Using PBE in VASP, candidates from 11 crystals of three elements are calculated one after another to find a volume per atom of 11.08 Å³, within 0.30 Å³.

The table below lists the mean atomic mass, already known, for each candidate.

```
candidate,mean atomic mass (u)
Lu2Al3Fe (R-3m),81
GaInO3 (P6_3/mmc),47
Sc4Se3O3 (P2/m),46
AlB2N3 (R3),15
DyFe10Si2 (Immm),60
CsMnF3 (cubic perovskite),49
ZrZnSb2 (R3m),100
V3Al3B5 (P6_3/mmc),26
ZrMoN2 (R-3m),54
ReW3O12 (Im-3m),58
Nd2Cr4Si5 (Ibam),58
```

Guiding the choice is a trend seen in earlier results for crystals of three elements, where a higher mean atomic mass mostly goes with a larger volume per atom.

First in line is CsMnF3, whose volume per atom is 16.87 Å³. With the result too high, V3Al3B5 is chosen for its lower mean atomic mass of 26 u. It yields 11.30 Å³. That value lies close enough to 11.08 Å³, and this crystal ends the search after two runs.